## Search for the biaxial strain in the (001) plane at which SrZrFe2O6 (Imm2) reaches a given density

For SrZrFe2O6 (Imm2), the biaxial strain in the (001) plane is varied until the density comes to 5.90 g/cm³ within 0.01 g/cm³. Runs use VASP 6.6.1 with PBEsol. Each run must use one of the following settings: -0.5, 0, +0.5 and +1 %.

The search starts at 0 % with a result of 5.97 g/cm³.

With the value too high, the search moves toward +0.5 % because stretching a crystal usually lowers its density. That run gives 5.93 g/cm³.

Drawing a straight line through the last two runs puts the target at about +0.87 %. The run at +1 %, nearest to it, gives 5.90 g/cm³.

With this result inside the tolerance, the search for 5.90 g/cm³ is complete.